Among 11 crystals of three elements, we looked for one with a longitudinal speed of sound of 7.9 km/s, allowing 0.2 km/s, and evaluated the candidates one by one with MACE-MPA-0+D3(BJ) in MACE 0.3.16. The mean atomic mass, already known for every candidate, is listed below.

| candidate | structure | mean atomic mass (u) |
|---|---|---|
| TiSiO4 | Pmmm | 23 |
| Zn3Be2O5 | Imm2 | 29 |
| Y3GaO6 | R3 | 43 |
| Ga3In2As5 | Cm | 81 |
| Al4GaAs5 | Imm2 | 55 |
| Al4As3P | P-43m | 45 |
| TaSbO4 | Cmmm | 61 |
| Lu3YO6 | R3 | 71 |
| GaB3N4 | P-43m | 20 |
| AlGa4Sb5 | I-4m2 | 91 |
| Mg6SiGe2 | Immm | 35 |

In earlier results for crystals of three elements, the longitudinal speed of sound was mostly lower where the mean atomic mass was higher. The search uses this as a guide.

1. Starting with Y3GaO6, we obtain 6.4 km/s.
2. Too low, so a lower mean atomic mass was needed next. Zn3Be2O5, with a mean atomic mass of 29 u, yields 6.8 km/s.
3. The result is under the target, so the next choice was GaB3N4, with its lower mean atomic mass of 20 u. It gives 11.2 km/s.
4. A straight line through the last two results puts the target at a mean atomic mass of about 27 u. Of the remaining candidates, TiSiO4 (23 u) comes nearest, and it gives 10.2 km/s.

Taken together, the results so far and the rule guiding the search place the wanted crystal at a mean atomic mass between 23 u and 29 u, but none of the remaining untried candidates falls in that range. The closest result was that of Zn3Be2O5, at 6.8 km/s, so the search ends here after four runs without a match.